### Adjusting the minimum direct gap of Ga2O3 (C2/m) by biaxial strain in the (001) plane

This section follows a search for the biaxial strain in the (001) plane at which the minimum direct gap of Ga2O3 (C2/m) equals 2.57 eV within 0.03 eV, using PBE in VASP. Before these calculations, the structures were relaxed with a different method, PBEsol. We cannot choose the setting freely, because runs are possible only at -2.4, -1.2, 0, +1.2 and +2.4 %.

Our first run is at +1.2 %. It gives 2.14 eV. The result is too low, but from one point we cannot yet see the direction. A second run at 0 % gives 2.31 eV.

The last step went the right way but not far enough, so the next run is at -2.4 %, further on. It gives 2.57 eV. This is within the tolerance of the target, so the search ends here.